Matching a target density of states near the Fermi level within crystals of space group P-3m1

We ask which of 12 crystals of space group P-3m1 has a density of states near the Fermi level of 0.546 states/eV per atom, within 0.020 states/eV per atom, and calculate the density of states near the Fermi level one candidate at a time with LDA in Quantum ESPRESSO 7.5. A relaxation with PBE precedes these calculations and fixes the structures.

The following table lists the mean atomic mass, known beforehand for every candidate.

| candidate | mean atomic mass (u) |
|---|---|
| Co2RuSi6 | 43.0 |
| CrFeAs2 | 64.4 |
| Zr2HfN3 | 67.2 |
| HfTi2N3 | 52.7 |
| Na2CoNiO4 | 28.5 |
| HfTi2C3 | 51.7 |
| IrRu4 | 119.3 |
| Ti2AlN3 | 27.5 |
| Mn2Pd | 72.1 |
| CoMoP2 | 54.2 |
| ZrTi2N3 | 38.2 |
| TiNb2CN2 | 45.6 |

The choice follows a trend in earlier results for crystals of space group P-3m1: a higher mean atomic mass usually comes with a higher density of states near the Fermi level.

For Na2CoNiO4, the first candidate, we obtain a density of states near the Fermi level of 0.384 states/eV per atom.

The result falls short of the target. We therefore pick Co2RuSi6, whose mean atomic mass is higher at 43.0 u, and obtain 0.372 states/eV per atom.

With Co2RuSi6, the value moves away from the target despite the rule of thumb. The mean atomic mass is thus not the only factor, and we go on. Since the value lies below the target, we choose a higher mean atomic mass and calculate CoMoP2 (54.2 u), which gives 0.555 states/eV per atom.

The search ends with CoMoP2, at 0.555 states/eV per atom, after three runs.